At what thickness of a hydrogen-capped film with (10-10) faces does SiC (wurtzite) attain a band gap of 3.3 eV, to within 0.1 eV? Calculations with PBEsol in VASP 6.6.1 are used to answer this. Within this study, a crystal can be evaluated at 5.3, 8, 10.7 and 13.3 Å only.

At 13.3 Å, the initial calculation yields 2.4 eV. The first run lay at the limit of the available settings, and its value is too low. Of the settings left, 8 Å is taken next. The result is 2.8 eV.

The last step brought the value closer but fell short, so the setting is advanced to 5.3 Å. The result is 3.3 eV. This is within the tolerance around the target, and no further runs are needed. The search required three runs in total.